## Selecting among crystals of four elements by effective hole mass

An effective hole mass of 1.7 mₑ, to within 0.1 mₑ, is sought among 11 crystals of four elements. Each candidate in turn is calculated with PBE in Quantum ESPRESSO 7.5. Each structure had first been relaxed with PBEsol. Previous calculations give the band gap for each of the candidates. These values are set out in the table that follows.

| candidate | band gap (eV) |
|---|---|
| SiGeSn2O8 (P2/m) | 1.5 |
| Ba2ScNbO6 (Pmm2) | 1.3 |
| MgZnCd2S4 (P3m1) | 1.6 |
| Cs2AgSbCl6 (Fm-3m) | 1.2 |
| RbNaLi2Se4 (P-6m2) | 0.7 |
| SiGeSn2O6 (R3) | 2.0 |
| GaB3P2N2 (P3m1) | 0.6 |
| AlGaSbAs (R3m) | 0.4 |
| GaAgTeSe (Cc) | 0.3 |
| AuAsP2S7 (C2) | 0.9 |
| HfSiGe2O8 (Cmmm) | 2.4 |

The choice is guided by earlier results for crystals of four elements: within that group, those with a larger band gap mostly show a larger effective hole mass. Beginning with Cs2AgSbCl6, the result is 0.4 mₑ. Since the result falls short of the target, HfSiGe2O8 is chosen next for its larger band gap of 2.4 eV. Its value is 1.7 mₑ. Being within the tolerance, this crystal satisfies the search, and no further candidates are examined.